**Determination of the pressure that yields a target band gap in Ba2ZrTiO6 (P4/mmm)**

Using the unnamed code at the r2SCAN+SOC level, we search for the pressure at which the band gap of Ba2ZrTiO6 (P4/mmm) equals 2.79 eV within 0.01 eV. Calculations could be carried out only at 0, 4, 8, 12 and 16 GPa.

An initial calculation at 16 GPa yields 2.90 eV.

A result that is too high at the outermost setting leaves only one direction open. The subsequent run therefore used 8 GPa, for which the value was 2.79 eV.

The result agrees with the target of 2.79 eV within the tolerance, which concludes the search.